Finding the share of N replaced by P that gives WN (WC type) a chosen volume per atom

The question is which share of N replaced by P brings the volume per atom of WN (WC type) to 10.12 Å³ within 0.20 Å³. It is answered by runs with r2SCAN in VASP 6.6.1. Results can be obtained at 0, 33.3, 66.7, 83.3 and 100 % only.

The first run, at 33.3 %, gives 11.79 Å³. The value is too high. A single run gives no direction, so the next try is at 0 %. The result is 10.24 Å³. This meets the target of 10.12 Å³. The search took two runs.